## Which of the crystals of space group P4mm that contain platinum has the wanted density?

The aim is to find, among 16 crystals of space group P4mm that contain platinum, a crystal whose density is 8.702 g/cm³ within 0.200 g/cm³. We calculate one candidate after another, using PET-OMat-S in UPET 0.3.1.

The mean atomic mass needs no new calculation. The values for all candidates are these:

| candidate | mean atomic mass (u) |
|---|---|
| NiPtSi2 | 77 |
| TaFeNiPt | 123 |
| Al3CuAg3Pt | 83 |
| Al3AgPtRh | 81 |
| Mn2Ni3Pt3 | 109 |
| MnFe2Co5Pt2 | 85 |
| Co2Pd2PtSi5 | 67 |
| Mn2Fe2Ni5Pt | 71 |
| MnNi4Pd2Pt | 87 |
| Fe2Pd3Pt3 | 127 |
| MnFeNi9Pt | 70 |
| Ni2Pt2Si3Ge | 83 |
| Co2NiPt | 93 |
| MnCo2Pt | 92 |
| Al3PtRhRu | 80 |
| Al3CoCuPt | 66 |

Among crystals of space group P4mm that contain platinum, a higher mean atomic mass has mostly gone together with a higher density in earlier results. This helps us decide which candidate to try.

The first candidate is Al3CoCuPt, and its density comes out as 8.340 g/cm³. To bring the result up, we choose MnFeNi9Pt, whose mean atomic mass is higher at 70 u. The calculation gives 10.057 g/cm³. A linear estimate from the last two results places the target near a mean atomic mass of 67 u. The closest remaining candidate is Co2Pd2PtSi5, at 67 u, which gives 8.567 g/cm³. So this is the crystal in question, and no further candidates need to be checked.